We look for the share of S replaced by Br that gives TiS2 (CdI2 type) a lattice parameter c of 5.840 Å, within 0.010 Å, using r2SCAN+D3(BJ) calculations in the unnamed plane-wave code. The available runs cover 0, 5.56, 12.5 and 25 % and nothing in between.

The first run, at 25 %, gives 5.892 Å. An extreme setting was tried first, and the result was too high. The settings on the far side of it do not exist, so the search turns to 5.56 %. This run gives 5.774 Å. A linear estimate based on the last two runs lands at about 16.4 %, so the next run uses 12.5 %, the nearest available setting. It gives 5.847 Å. This lies close enough to the target to end the search.